Finding the pressure that gives LaYAl2O6 (I-42m) a set mean nearest-neighbour distance

Goal: a mean nearest-neighbour distance of 1.9886 Å ± 0.0020 Å for LaYAl2O6 (I-42m), by varying the pressure. Calculations: SevenNet-0, SevenNet. Only the settings 0, 4, 8, 12 and 16 GPa are available for runs.

At 0 GPa: 2.0141 Å.

Pressure usually brings the atoms closer together. With the value too high, the search moves to 8 GPa, which gives 1.9891 Å.

This matches 1.9886 Å within the tolerance. The search ends after two runs.